## Picking one of the crystals that contain magnesium by its shear modulus

Among 12 crystals that contain magnesium, we look for a shear modulus of 31 GPa. Anything within 1 GPa will do. The shear modulus comes from PBEsol calculations in VASP, done for one candidate after another.

Before we start, here is the formation energy of each candidate, taken from earlier calculations.

```
candidate    structure  formation energy (eV/atom)
MgS          NiAs type                       -1.46
Mg3Cd3Se5S        P3m1                       -0.90
LiMgPtSn         F-43m                       -0.69
MgHgGe2As4         I-4                       -0.10
Ca2Mg4Te3S3       C2/m                       -1.31
MgHgTe2           P3m1                       -0.47
MgZnMo2O8           P2                       -2.14
Mg3CdO4          P-43m                       -2.25
MgZnPI            P3m1                       -0.45
Mg4ZnSnO6        P-3m1                       -2.20
Mg2PI             R-3m                       -0.84
Mg2PBr           P-6m2                       -0.77
```

Among crystals that contain magnesium, a higher formation energy mostly goes with a lower shear modulus. This guides our choice. The first candidate is Mg4ZnSnO6. Its shear modulus comes out at 70 GPa. Since the value exceeds the target, the next candidate should have a higher formation energy. This is MgHgTe2, at -0.47 eV/atom, which yields 12 GPa. A linear estimate from the last two results points to a formation energy near -1.04 eV/atom. The closest remaining candidate is Mg3Cd3Se5S, with -0.90 eV/atom. Its result is 15 GPa. Since the value is too low, a crystal with a lower formation energy is chosen next. This is MgS, with -1.46 eV/atom, and it gives 46 GPa. Draw a straight line through the last two results. It puts the target at a formation energy of about -1.19 eV/atom. Of the candidates left, Ca2Mg4Te3S3 comes nearest, at -1.31 eV/atom. It gives 27 GPa. After five runs, the search stops here. The results so far and the search rule point to a formation energy between -1.46 eV/atom and -1.31 eV/atom. None of the untried candidates has a value in that range. The closest result was that of Ca2Mg4Te3S3, at 27 GPa.